This search looked among 11 gallium-doped crystals that contain boron for one with a substitution energy of 3.5 eV, within 0.1 eV. Candidates were calculated one after another using r2SCAN in VASP 6.6.1. The distance to the site's neighbours of each candidate was known from earlier calculations and is listed below.

\begin{tabular}{lrrr}
\hline
candidate & crystal structure & defect & mean distance to neighbours (Å) \\
\hline
BN & zinc blende & Ga-doped, cell of 54 atoms & 1.786 \\
B2PN & R3m & Ga-doped, cell of 52 atoms & 1.859 \\
YB6 & Pm-3m & Ga-doped, cell of 28 atoms & 2.004 \\
W2B & I4/mcm & Ga-doped, cell of 24 atoms & 2.483 \\
AlB2 & P6/mmm & Ga-doped, cell of 72 atoms & 1.963 \\
VB2 & P6/mmm & Ga-doped, cell of 24 atoms & 1.931 \\
ScB2 & P6/mmm & Ga-doped, cell of 24 atoms & 2.010 \\
B13C2 & R-3m & Ga-doped, cell of 60 atoms & 2.074 \\
YB4 & P4/mbm & Ga-doped, cell of 40 atoms & 1.968 \\
MgAlB4 & Immm & Ga-doped, cell of 24 atoms & 2.450 \\
Sc3InB & Pm-3m & Ga-doped, cell of 35 atoms & 2.552 \\
\hline
\end{tabular}

Candidates were chosen using a trend seen in earlier results for gallium-doped crystals that contain boron, where a larger distance to the site's neighbours mostly came with a lower substitution energy. The search began with Ga-doped Sc3InB, whose substitution energy came out as 1.4 eV. The result was below the target, and the next candidate was chosen with a smaller distance to the site's neighbours. This was Ga-doped B13C2 (2.074 Å), which gave 2.4 eV. Being too low, this pointed to a crystal with a smaller distance to the site's neighbours. The choice was Ga-doped B2PN, with 1.859 Å, and it gave 4.5 eV. A linear estimate from the last two results placed the target near a distance to the site's neighbours of 1.961 Å. The closest remaining candidate was Ga-doped AlB2, at 1.963 Å, which gave 3.5 eV. With this, the crystal matching 3.5 eV had been found, after four runs.